# Which biaxial strain in the (110) plane gives HfC (rock salt) the right mean nearest-neighbour distance

The question here is at which biaxial strain in the (110) plane the mean nearest-neighbour distance of HfC (rock salt) reaches 2.282 Å, within 0.004 Å. We'll answer it with r2SCAN calculations in VASP. Keep in mind that the choices are -3, -1.5, 0, +1.5 and +3 %. We can't do a run at any other setting.

Starting at 0 %, we get 2.317 Å. So far the result is too high. The physics helps here: stretching a crystal usually moves its atoms apart. Following that, we pick −1.5 %, which comes out at 2.282 Å. That's within the tolerance of the target, so we can stop here.